# Which pressure gives AlInSbP (Pmm2) the wanted volume per atom

The question for AlInSbP (Pmm2) is which pressure gives a volume per atom of 25.99 Å³ within 0.04 Å³. Runs with PBEsol in GPAW settle it. We can run the calculation at 0, 0.5, 1 and 2 GPa, but not at any other setting.

The first run, at 0 GPa, gives 26.83 Å³. The value so far is too high. Since pressure lowers the volume per atom, the next run moves to 1 GPa. It gives 26.41 Å³. A linear estimate from the last two runs puts the target near 2.00 GPa. We run at 2 GPa, the closest available setting, and obtain 26.02 Å³. The result is close enough to 25.99 Å³, and no further runs are needed.